The electron affinity of MoSe2 (P6_3/mmc) as a function of number of layers, and where it meets the target

At what number of layers does the electron affinity of MoSe2 (P6_3/mmc) come to 3.73 eV, within 0.02 eV? Calculations with PBE+D3(BJ) in VASP 6.6.1 will settle this. The calculations are limited to a fixed set of settings, namely 1, 2, 3 and 4 layers, and no values in between are available.

The first run, at 2 layers, gives 3.95 eV. That is too high, and from one run we cannot tell which way to go. So we try 3 layers as well, which gives 4.04 eV. We moved further from the target with that step. At 1 layer, on the opposite side, the result is 3.72 eV. The value at 1 layer, 3.72 eV, meets the target of 3.73 eV, so we stop after three runs.